### Search for the strain along the line at right angles to a shortest lattice vector under uniaxial stress that gives ScSb3Te4Se2 (single layer) the wanted minimum direct gap

Calculations with PBEsol (GPAW) were used to establish which strain along the line at right angles to a shortest lattice vector under uniaxial stress brings the minimum direct gap of ScSb3Te4Se2 (single layer) to 0.754 eV, with a tolerance of 0.008 eV. Before these calculations, the structures had been relaxed with PBE. At 0, +1.2, +2.4 and +4.8 %, and at no other setting, runs could be performed.

Starting at 0 %, the calculation yields 0.916 eV. Here the opening run sat at a limit of the range and came out too high. The search therefore turns to the remaining side, where +2.4 % gives 0.824 eV. Joining the last two runs by a straight line gives an estimate of about +4.2 %, and the closest setting that can be used, +4.8 %, gives 0.756 eV. The result meets the target of 0.754 eV within the tolerance, which ends the search.

All runs described above are listed below in the order in which they were made.

```
strain (%)  minimum direct gap (eV)
0                             0.916
2.4                           0.824
4.8                           0.756
```